The aim here is to find which of 12 crystals that contain aluminium has a minimum direct gap of 4.8 eV within 0.1 eV, calculating the minimum direct gap with PBE in GPAW 26.7.0 for one candidate at a time. The calculations start from structures that had already been relaxed with PBEsol.

For every candidate, the table below gives the mean atomic mass, which was known beforehand.

<table>
<tr><th>candidate</th><th>mean atomic mass (u)</th></tr>
<tr><td>Al2GaInSe6 (R3)</td><td>71.2</td></tr>
<tr><td>TaAlO4 (Cmmm)</td><td>45.3</td></tr>
<tr><td>AlGaIn2S6 (P1)</td><td>51.9</td></tr>
<tr><td>LuAlO3 (P-3m1)</td><td>50.0</td></tr>
<tr><td>Al3GaSbAs3 (Ima2)</td><td>62.1</td></tr>
<tr><td>Sc2Zn2AlGaO8 (Pm)</td><td>31.8</td></tr>
<tr><td>AlIn2P3 (I-4m2)</td><td>58.3</td></tr>
<tr><td>Ga3AlN4 (Pm)</td><td>36.5</td></tr>
<tr><td>Zn2Al3GaO8 (R-3m)</td><td>29.2</td></tr>
<tr><td>Al3SbP2 (P3m1)</td><td>44.1</td></tr>
<tr><td>LiAlO2 (P4_12_12)</td><td>16.5</td></tr>
<tr><td>TaAlO4 (P-4m2)</td><td>45.3</td></tr>
</table>

For crystals that contain aluminium, previous results indicate that the minimum direct gap is mostly smaller when the mean atomic mass is higher, and the search made use of this. The first candidate is Al3SbP2, whose minimum direct gap comes out as 0.8 eV. As the result falls short of the target, LiAlO2, with a lower mean atomic mass of 16.5 u, is calculated next and gives 4.8 eV. The value is close enough to 4.8 eV to identify this crystal as the one sought, after two runs.